## Finding the biaxial strain in its plane that gives CrBr3 (single layer) a set electron affinity

The task: find the biaxial strain in its plane that gives CrBr3 (single layer) an electron affinity of 4.807 eV, within 0.007 eV. We calculate with PBE in GPAW 26.7.0. The runs exist for 0, +0.5, +1 and +1.5 %, and for no other settings.

Run one uses 0 % and yields 4.750 eV. With the first run placed at the extreme end of the range and its result too low, the search could only move in one direction. +1 % was therefore tried next, giving 4.820 eV.

Between 0 % and +1 % the value crosses the target. At +0.5 %, inside this range, we find 4.785 eV. Two neighbouring settings, +0.5 % and +1 %, enclose the target of 4.807 eV. Still, both results miss the tolerance, and no setting lies between them. We take +1 % as the closest, at 4.820 eV. The straight-line estimate for the target is about +0.81 %.